**The density of states near the Fermi level across crystals that contain ruthenium and how to locate a target value**

Here we search 9 crystals that contain ruthenium for a density of states near the Fermi level of 0.418 states/eV per atom within 0.030 states/eV per atom. We run rSCAN calculations in VASP, one candidate after the other. The crystal structures were relaxed beforehand with a different method, PBEsol. For every candidate we already know the mean atomic mass, as the following table shows.

```
candidate  structure  mean atomic mass (u)
HfTiRuN3        P3m1                 61.57
Ru2Mo      CdI2 type                 99.36
PtRu3           R-3m                124.57
HfPtRuSi2      I-4m2                106.16
Al3NiRu3          Cm                 63.26
La2ScRuO6      Fm-3m                 51.98
Ir2RuSi6      I4/mmm                 72.67
RuWO5           I4mm                 52.13
Al3Cu2Ru5       P2/m                 71.34
```

Earlier results for crystals that contain ruthenium suggest a trend: a higher mean atomic mass usually comes with a higher density of states near the Fermi level. The choice of candidates follows this trend.

Our first calculation is for RuWO5, with a result of 0.362 states/eV per atom. Too low. We therefore choose HfTiRuN3, with a higher mean atomic mass of 61.57 u, and obtain 0.395 states/eV per atom. This crystal is the one we were looking for, since its result lies within the tolerance of the target.